The objective was an effective electron mass of 0.381 mₑ, within 0.040 mₑ, from one of 9 crystals of space group Cm. Candidates were calculated one after another in Quantum ESPRESSO with PBE.

From earlier calculations, the band gap was available for every candidate:

```
candidate   band gap (eV)
Sc2Al3GaN6           1.40
YAlGa4N6             2.02
Mg3HgS4              1.65
ScAlN2               2.92
Sc2GaIn3N6           0.68
Ga3InN4              0.86
HfZn2SnO6            1.74
Hg4B3SbO10           1.45
Y2ScAlO6             3.84
```

Earlier results for crystals of space group Cm showed that those with a larger band gap mostly had a larger effective electron mass. This trend was used to choose the next candidate.

1. The initial candidate, Mg3HgS4, yielded an effective electron mass of 0.209 mₑ.
2. Since the value fell short of the target, YAlGa4N6 was chosen for its larger band gap of 2.02 eV. The result was 0.219 mₑ.
3. The value was below the target. ScAlN2 followed, with a larger band gap of 2.92 eV, and yielded 1.186 mₑ.

The search was closed after three runs with no crystal found. The guiding rule and the results placed the required band gap between 2.02 eV and 2.92 eV. No remaining candidate had a band gap in that interval. The nearest value recorded was 0.219 mₑ, for YAlGa4N6.